The question here is at which share of In replaced by Ga the formation energy of AlIn5Sb6 (Pm) reaches -0.134 eV/atom, within 0.002 eV/atom. It is answered with LDA calculations in GPAW 26.7.0. For this question the available runs cover 0, 40, 60, 80 and 100 % only.

Starting at 40 %, the calculation gives -0.105 eV/atom. The result is above what is sought. To learn which way the setting should change, a second calculation is done at 60 %, which gives -0.108 eV/atom. The last step went the right way but not far enough, so the next run is at 80 %, further on, and gives -0.119 eV/atom. Still short of the target after a step in the right direction, the next run goes on to 100 % and gives -0.135 eV/atom. With this the result falls inside the tolerance, so no further runs are needed. Exactly -0.134 eV/atom would correspond, by interpolation between the runs, to about 98.8 %.